Selecting among crystals of four elements by band gap

This memo describes a search among 13 crystals of four elements for a crystal whose band gap is 2.389 eV, within 0.100 eV. Each candidate is calculated in turn with PBEsol in FLEUR MaX-R8.1. Before these calculations, the structures were relaxed with LDA.

Each candidate's mean atomic mass is already available and is shown in the table below.

| candidate | structure | mean atomic mass (u) |
|---|---|---|
| Na2Bi2Se3S | Imm2 | 92 |
| Ge4Te2SeS | C2/m | 82 |
| GaIn2BiO6 | R3 | 60 |
| Pb4Te2SeS | C2/m | 149 |
| SrTi2PbO6 | Fm-3m | 49 |
| BaSrNb2O6 | P4/mmm | 51 |
| SnPbTeSe | P4/mmm | 133 |
| ScInCu2O4 | P-3m1 | 44 |
| Mg4ZnCdO6 | P2/m | 31 |
| Pb4Te2SeS | R3m | 149 |
| SiGe2SnPb8 | I4/mmm | 162 |
| AlCuAgPt | P4/mmm | 98 |
| Hf2NiPtSi4 | Pm | 90 |

Since earlier results for crystals of four elements mostly pair a higher mean atomic mass with a smaller band gap, the mean atomic mass of each candidate serves as a guide to its band gap.

1. The search begins with SiGe2SnPb8. Its band gap is 0.000 eV.
2. The result is below the target. We therefore move to a crystal with a lower mean atomic mass, namely BaSrNb2O6 (51 u), which gives 0.000 eV.
3. That is too low. A candidate with a lower mean atomic mass is needed, so Mg4ZnCdO6 (31 u) comes next and gives 2.631 eV.
4. A straight line through the last two results puts the target at a mean atomic mass of about 33 u. Of the candidates left, ScInCu2O4 comes nearest, at 44 u, and it gives 0.893 eV.

After four runs, the search ends without a match. The results so far, together with the rule that guided the search, place the wanted crystal at a mean atomic mass between 31 u and 44 u. None of the remaining candidates falls in that range. The closest result was that of Mg4ZnCdO6, at 2.631 eV.